Finding a crystal with the wanted band gap among crystals that contain zinc

The target was a band gap of 2.619 eV, within 0.080 eV, and the candidates were 11 crystals that contain zinc. I calculated them one at a time with rSCAN in VASP 6.6.1. The structures were not relaxed in these runs, as that had already been done with r2SCAN.

For every candidate the mean atomic mass was already available, as listed below.

```
candidate     structure  mean atomic mass (u)
Mg3Zn2Cd3S8          Pm                    50
MgZnO2             Cmmm                    30
Zn2CdHgS4           R3m                    72
Zn5HgSe6             Pm                    83
ZnCdSe2          Pmn2_1                    84
Zn3Hg3Te5O         P3m1                   121
ZnCu2GeSe2S2     Pmn2_1                    61
Mg2ZnCdS4          P3m1                    44
Mg5Zn2O7           Immm                    26
ZnCdGe4O10         Amm2                    39
MgZnGe2O6            Cm                    33
```

I relied on a trend seen in earlier results for crystals that contain zinc: a higher mean atomic mass mostly came with a smaller band gap.

My first pick was ZnCdSe2, with a result of 1.289 eV.

Too low, so I moved to a lower mean atomic mass and tried Mg2ZnCdS4, whose mean atomic mass is 44 u. The result was 2.497 eV.

From a linear estimate based on the last two results, the target corresponded to a mean atomic mass of roughly 40 u. The closest remaining candidate was ZnCdGe4O10, at 39 u, which gave 2.053 eV.

The step to ZnCdGe4O10 led away from the target, against expectation, so the mean atomic mass did not tell the whole story. The search continued. Since the value was too low, I went for MgZnO2, with a lower mean atomic mass of 30 u. It came out at 2.575 eV.

Since that was close enough to 2.619 eV, this crystal was the one sought.